At which biaxial strain in the (11-20) plane does the volume per atom of GaAs (wurtzite) come to 22.54 Å³, to within 0.09 Å³? We answer this question with PET-OMAD-S calculations in UPET. Only the settings -3, -1.5, 0, +1.5 and +3 % may be used for runs. Intermediate values are not accessible.

We begin at 0 %, which yields 22.71 Å³.

Because stretching a crystal usually gives it more volume, a result that is too high tells us on which side of the current setting to look. The next run uses -1.5 % and yields 22.27 Å³.

Between the neighbouring settings -1.5 % and 0 % the result passes through the target value 22.54 Å³, but neither setting brings it within the tolerance. The best available choice is 0 %, which gives 22.71 Å³. A linear estimate between the two results places the target near -0.6 %.